Target: a mean nearest-neighbour distance of 2.308 Å, within 0.040 Å. Candidates: 13 crystals that contain cadmium. Each is calculated in turn with PET-OMat-S in UPET 0.3.1.

For every candidate, the mean atomic mass is already known. It is listed below.

| candidate | mean atomic mass (u) |
|---|---|
| Zn3CdTeS3 (Pmm2) | 67 |
| ErYInCd (F-43m) | 121 |
| Cd3Se2S (C2/m) | 88 |
| CdCu3SiSnO8 (R3m) | 41 |
| CdPb2Te2Se (I4mm) | 143 |
| Cd2TeSe (P4/mmm) | 108 |
| Cd2TeS (Cm) | 96 |
| Mg4Cd2P2ICl5 (I4/mmm) | 49 |
| Cd3Ni3S4 (Pm) | 64 |
| Cd2Ge2AsP3 (C2) | 67 |
| Mg2ZnCdO4 (R-3m) | 36 |
| CdHSeCl (P6_3mc) | 57 |
| Mg2Cd2Te3S (Pmm2) | 86 |

The choice follows a trend seen in earlier results for crystals that contain cadmium. There, a higher mean atomic mass mostly means a larger mean nearest-neighbour distance.

The first candidate is CdHSeCl. Its mean nearest-neighbour distance is 2.142 Å. The result is below the target. Zn3CdTeS3 has a higher mean atomic mass (67 u) and is tried next. It gives 2.449 Å. A straight line through the last two results puts the target at a mean atomic mass of about 62 u. Of the candidates left, Cd3Ni3S4 comes nearest, with 64 u. It gives 2.309 Å. This crystal meets the target. Done.